## Crystals that contain titanium: search for a prescribed bulk modulus

Among 15 crystals that contain titanium, which one has a bulk modulus of 196.57 GPa, to within 7.00 GPa? Candidates are calculated one after the other with PET-MAD-S 1.6+D3(BJ) in UPET.

For all candidates, the formation energy has already been calculated. The values are collected below.

| candidate | formation energy (eV/atom) |
|---|---|
| TiPtS4 (P2/m) | -0.99 |
| TiSn3Se2S6 (Cm) | -0.78 |
| Hf2TiSi3C6 (Cm) | -0.17 |
| HfTiBr5Cl3 (P1) | -1.81 |
| TiSiC2 (R3m) | -0.22 |
| TiSi4GeN8 (F-43m) | -1.08 |
| TiSnSe3S (P3m1) | -0.90 |
| TiSn2Se2S4 (P-3m1) | -0.83 |
| TiSe5 (Cmcm) | -0.66 |
| ZrHfTi2S8 (P3m1) | -1.72 |
| TiSn4Se2S8 (P3m1) | -0.74 |
| TiSnS4 (P3m1) | -1.07 |
| HfTiCl8 (P2) | -2.02 |
| Zr3TiSe4S4 (P3m1) | -1.64 |
| ZrTiCl8 (P2) | -2.02 |

Earlier results for crystals that contain titanium show that those with a higher formation energy mostly have a higher bulk modulus. This relation is used to guide the choice of candidates.

Starting with TiSnSe3S, the result obtained is 39.18 GPa. As the result is too low, a candidate with a higher formation energy is taken next. For Hf2TiSi3C6 (-0.17 eV/atom), the calculation gives 191.74 GPa. The value agrees with the target of 196.57 GPa within the tolerance, so this crystal is the one being looked for.